# Tuning the minimum direct gap of MoSeS (P-6m2) by biaxial strain in the (0001) plane

For MoSeS (P-6m2), which biaxial strain in the (0001) plane gives a minimum direct gap of 1.07 eV, within 0.02 eV? Each run is a PBE+D3(BJ) calculation in GPAW. Runs can be made only at -2.4, -1.6, -0.8 and 0 %. Settings in between cannot be run.

The first run is at 0 %. It gives 0.86 eV. The first run used a setting at one end of the range. Its result was too low. Only settings on one side remain. The next run uses −0.8 % and gives 0.96 eV. From the last two runs, a straight line puts the target at about −1.68 %. At −1.6 % the value is 1.07 eV. That meets the tolerance, and the search stops after three runs.